**The minimum direct gap of crystals with the rock-salt structure and the search for a given value**

I searched 8 crystals with the rock-salt structure for a minimum direct gap of 4.0 eV, allowing 0.1 eV. The calculations were made with PBE0@PBE in GPAW 26.7.0, one candidate after another. Before these calculations, the structures were relaxed with r2SCAN.

The mean atomic mass is already known for every candidate and is listed below:

| candidate | mean atomic mass (u) |
|---|---|
| BaSe | 108.2 |
| BaTe | 132.5 |
| CsCl | 84.2 |
| BaO | 76.7 |
| SrS | 59.8 |
| SrTe | 107.6 |
| BaS | 84.7 |
| ZnO | 40.7 |

For crystals with the rock-salt structure, earlier results indicate that the minimum direct gap is mostly smaller where the mean atomic mass is higher. The choice of candidates followed this. The first calculation, for BaSe, gave 3.8 eV. Since this falls short of the target, I turned to a crystal with a lower mean atomic mass, namely SrTe (107.6 u), and obtained 4.0 eV. The target is met by SrTe, at 4.0 eV, after two runs in all.